**Selecting from crystals that contain silicon by density of states near the Fermi level**

Which of 9 crystals that contain silicon has a density of states near the Fermi level of 0.40 states/eV per atom, within 0.01 states/eV per atom? We calculated the density of states near the Fermi level with BLYP in SIESTA, one candidate at a time. The structures used here had been relaxed with PBE. The mean atomic mass of each candidate is known and given in the table.

| candidate | structure | mean atomic mass (u) |
|---|---|---|
| Co2NiRuSi4 | R-3m | 48.7 |
| NiPtIr2Si4 | Pm | 93.8 |
| Pt2SiGe | P2_1/m | 122.7 |
| Ta2NbSi6 | C222 | 69.3 |
| WMoSi2Ge2 | C2/m | 80.2 |
| YAu2Si2 | I4/mmm | 107.8 |
| CaAu2Si2 | I4/mmm | 98.0 |
| Pt2SiGe | Pmma | 122.7 |
| PtIrSiGe | Pm | 122.0 |

We guided the choice by a trend seen in earlier results for crystals that contain silicon. Those with a higher mean atomic mass mostly show a lower density of states near the Fermi level.

We began with YAu2Si2, which gives 0.24 states/eV per atom. To raise the result, we chose Co2NiRuSi4, whose mean atomic mass is lower (48.7 u). This gives 0.40 states/eV per atom. This is the crystal that was sought.